Selecting among crystals that contain lanthanum a crystal with a chosen formation energy

This section shows how to search a set of 12 crystals that contain lanthanum for a formation energy of -2.180 eV/atom, within 0.070 eV/atom. The formation energy of each candidate is calculated in turn with PBEsol in the unnamed code.

The table below lists the mean nearest-neighbour distance of each candidate, as known from earlier calculations.

| candidate | mean nearest-neighbour distance (Å) |
|---|---|
| La2ScInO6 (C2/m) | 2.137 |
| La2ScAlO6 (C2/m) | 2.019 |
| LaN (P6_3/mmc) | 2.461 |
| La2CuO4 (I4/mmm) | 2.193 |
| La2ScGaO6 (C2/m) | 2.066 |
| LaCoO3 (R-3c) | 2.010 |
| LaAuO3 (R-3c) | 2.183 |
| ThLaPt4Si4 (Cmmm) | 2.582 |
| LaSiO (R-3m) | 2.394 |
| Ba2LaRuO6 (R-3) | 2.147 |
| LaWO4 (Cmmm) | 2.021 |
| LaCu2BiSe2O2 (P4mm) | 2.397 |

For crystals that contain lanthanum, earlier results suggest a simple rule: where the mean nearest-neighbour distance is larger, the formation energy is mostly higher as well. We let this rule guide the search. For the first run we choose La2ScGaO6, and obtain -3.182 eV/atom. The result falls short of the target. Following the rule of thumb, we move to a larger mean nearest-neighbour distance and calculate LaSiO, whose mean nearest-neighbour distance is 2.394 Å. The result is -2.155 eV/atom. This crystal meets the target within the tolerance, which concludes the search.